This run series determines the strain along [100] under uniaxial stress at which the minimum direct gap of Si2GeC5 (Cm) reaches 2.46 eV, within 0.01 eV. Each run is an mBJ calculation in VASP 6.6.1. The crystal structures were relaxed beforehand with r2SCAN. Only the settings -2, -1, 0, +1 and +2 % are available for runs.

The search starts at 0 %. The result is 2.51 eV. The value is too high. One run is not enough to know which way to go. A second run at -1 % provides this. It gives 2.55 eV. Fitting a straight line to the last two runs gives an estimate of +1.2 %. The run is made at +1 %, the nearest available setting. The result is 2.46 eV. The target of 2.46 eV is reached within the tolerance. The search stops after three runs.